# Targeting a prescribed transverse speed of sound of HfWN2 (P-6) via the share of Hf replaced by Zr

The target is a transverse speed of sound of 3.402 km/s ± 0.020 km/s for HfWN2 (P-6). The share of Hf replaced by Zr is varied and each setting is evaluated with PET-OMat-S in UPET 0.3.1. Calculations are available only at the following settings: 0, 33.3, 66.7 and 100 %.

The first run, at 100 %, gives 3.696 km/s.

An extreme setting was tried first. Its result was too high, which leaves only the settings on one side of it. Of these, 66.7 % is run next and gives 3.537 km/s.

A straight line through the last two runs reaches the target at about 38 %. The nearest available setting, 33.3 %, gives 3.390 km/s.

This meets the target of 3.402 km/s within tolerance, and the search stops.

All runs described above are listed below in the order performed.

\begin{tabular}{lr}
\hline
share replaced (\%) & transverse speed of sound (km/s) \\
\hline
100 & 3.696 \\
66.7 & 3.537 \\
33.3 & 3.390 \\
\hline
\end{tabular}